From a set of 12 crystals of space group I4mm, a crystal with an elastic constant C33 of 497.9 GPa, allowing a deviation of 20.0 GPa, is to be found. Each candidate is calculated individually in UPET 0.3.1 at the PET-MAD-S 1.6 level.

The volume per atom of each candidate, known from earlier calculations, is listed below.

```
candidate   volume per atom (Å³)
SrPd2AsP                    18.8
AlGaInAs3                   21.6
SrAgSi3                     19.7
InCu2Au2Sn                  17.9
TiTaNbC3                    10.9
TaNbWC3                     10.9
Zr4Hf3C2N5                  12.2
MoSiGe                      14.1
LuScInN3                    12.4
AlWBi                       18.7
Ta2W2Mo                     16.6
HfTaNbN3                    11.1
```

In earlier results for crystals of space group I4mm, the elastic constant C33 is mostly lower when the volume per atom is larger. The selection of candidates is based on this.

The calculation of MoSiGe is carried out first and gives 407.0 GPa.

This result is below the target, so a crystal with a smaller volume per atom is taken next: Zr4Hf3C2N5, whose volume per atom is 12.2 Å³. It gives 480.8 GPa.

This is within the tolerance around the target of 497.9 GPa, so this crystal is the one sought. The search is ended after two runs.